We want to find the strain along [010] under uniaxial stress at which MnI2 (C2/m) has a band gap of 1.252 eV, within 0.009 eV. The runs are done with PBE in GPAW. We did not relax the structures again, since they had already been relaxed with rev-vdW-DF2. Keep in mind that calculations are available only at -1.6, -0.8, 0, +0.8 and +1.6 %, so the answer has to be one of these settings.

We start at +0.8 % and obtain 1.286 eV. Too high. To learn which direction helps, we make a second run at -0.8 % and obtain 1.202 eV. From the last two runs, a linear estimate gives roughly +0.15 %. The closest available choice is 0 %, where we find 1.247 eV. This meets the target of 1.252 eV within the tolerance, so no further runs are needed.

The following table gathers every run from the steps above, in the order they were made.

\begin{tabular}{lr}
\hline
strain (\%) & band gap (eV) \\
\hline
0.8 & 1.286 \\
-0.8 & 1.202 \\
0 & 1.247 \\
\hline
\end{tabular}